The biaxial strain in the (0001) plane giving Al2In (CdI2 type) a mean nearest-neighbour distance of 2.904 Å (within 0.001 Å) is sought. Each run uses WC in SIESTA. Runs are available only at -3, -2, -1 and 0 %.

Run 1, at 0 %: 2.914 Å.

Because stretching a crystal usually moves its atoms apart, a value that is too high calls for a step toward -1 %. Run at -1 %: 2.904 Å. The result is close enough to 2.904 Å. Search ends.